Adjusting the biaxial strain in the (001) plane to set the mean nearest-neighbour distance of Mg2ZnO3 (C2/m)

Calculations with rigid-ion Morse in LAMMPS 22 Jul 2025 were made to find at which biaxial strain in the (001) plane the mean nearest-neighbour distance of Mg2ZnO3 (C2/m) would come to 2.0603 Å, with a tolerance of 0.0020 Å. Only the settings -3, -2, -1 and 0 % were open to calculation.

The value obtained in the first run, at 0 %, was 2.0927 Å. So far the result had been too high. It is known that stretching a crystal usually moves its atoms apart. The search therefore moved to -2 %, and this gave 2.0612 Å. This lay within the tolerance of the target, and the search ended there after two runs.